We are looking for a band gap of 1.6 eV, within 0.1 eV, among 11 crystals that contain selenium. The band gap is calculated for one crystal at a time, with LDA in Quantum ESPRESSO 7.5. From earlier calculations we already know the formation energy of every candidate:

| candidate | formation energy (eV/atom) |
|---|---|
| Pb2SeSO6 (Pm) | −1.450 |
| NaAlSeS (R3m) | −1.166 |
| MgCdSe2 (R3m) | −0.879 |
| Cd6Te2SeS3 (P3m1) | −0.499 |
| YTaSe4 (P2/c) | −1.119 |
| SiSe2O6 (P2_1/c) | −1.722 |
| HgSe (wurtzite) | −0.171 |
| Na2Hg2SeC (P-6m2) | 0.501 |
| ZnSe (rock salt) | −0.403 |
| Sc2SeO2 (I4/mmm) | −3.194 |
| Nb2Se5 (I4/mmm) | −0.198 |

This trend holds for crystals that contain selenium in earlier results: a higher formation energy mostly comes with a smaller band gap. It helps us decide which candidate to try.

We start with HgSe, which gives 0.0 eV. Being below the target, the result points to a lower formation energy. For NaAlSeS (formation energy −1.166 eV/atom), the calculation gave 1.6 eV. So this crystal is the one we were looking for.